Which of the crystals of space group Cmmm has the transverse speed of sound we are after

Here is the search for a transverse speed of sound of 2.778 km/s, within 0.070 km/s, among 8 crystals of space group Cmmm. Each candidate was calculated in turn with HSE06 in the unnamed code. I have listed the mean nearest-neighbour distance for every candidate below, as known from earlier calculations.

```
candidate    mean nearest-neighbour distance (Å)
AlMoO4                                     1.891
InWO4                                      1.972
InMoO4                                     1.967
HfSnO4                                     2.067
Ti6Co2NiW3                                 2.622
TaNbAl10Pt4                                2.595
GaMoO4                                     1.927
HfTi2N                                     2.102
```

Earlier results for crystals of space group Cmmm show that those with a larger mean nearest-neighbour distance mostly have a lower transverse speed of sound, so I used that to guide the choice. Starting with HfSnO4, I got a transverse speed of sound of 3.605 km/s. With the result too high, HfTi2N came next because of its larger mean nearest-neighbour distance (2.102 Å). It gave 3.701 km/s. The result for HfTi2N moved away from the target, against the rule of thumb, so the mean nearest-neighbour distance is clearly not all that counts. Since the result was too high, I moved to a crystal with a larger mean nearest-neighbour distance, TaNbAl10Pt4 (2.595 Å), and got 2.771 km/s. Since this is within the tolerance, this crystal is the answer, found after three runs.